Using Quantum ESPRESSO with PBEsol, we determine the share of Al replaced by In at which the lattice parameter c of AlNi (CsCl type) comes to 5.2462 Å, allowing a tolerance of 0.0200 Å. Runs are limited to 0, 33.3, 66.7 and 100 %, and no intermediate settings are available.

The initial calculation at 100 % yields 5.3877 Å. A value that is too high at the outermost setting leaves only one direction for the search. The next run therefore used 33.3 %, and the value obtained was 5.2432 Å. The deviation from the target is now within the tolerance. In all, two runs were made. The interpolated setting for exactly 5.2462 Å is about 34.7 %.